For GaAlP2 (P3m1), the pressure is sought that gives a lattice parameter a of 3.8310 Å, with a tolerance of 0.0010 Å. All runs use PBE+D3(BJ) in CP2K 2026.2. Calculations can be carried out at the following settings only: 0, 0.5, 1, 1.5 and 2 GPa.

The first run is made at 1.5 GPa and gives 3.8237 Å. At this stage the result is too low, and pressure usually shortens the lattice parameters. Setting 0.5 GPa is therefore run next. It gives 3.8381 Å. A straight line through the last two runs reaches the target at about 0.99 GPa. The nearest available setting is 1 GPa, which gives 3.8308 Å. With this result inside the tolerance, the search is concluded.